### Finding the share of Mg replaced by Be that gives MgGeP2 (I-42d) the wanted lattice parameter a

For MgGeP2 (I-42d), the aim was to find the share of Mg replaced by Be at which the lattice parameter a reaches 7.47 Å, to within 0.04 Å. The calculations were made with r2SCAN in VASP 6.6.1. Runs are possible only at the following settings: 0, 25, 50, 75 and 100 %.

The starting point was 100 %, where the result was 7.33 Å. 75 % was tried next, because the first run, made at the end of the range of settings, gave a value that was too low and left candidates on one side only. It gave 7.49 Å. As this is within the tolerance, no further runs were needed. The search took two runs in total. An interpolation between the runs puts the setting for exactly 7.47 Å at about 78.1 %.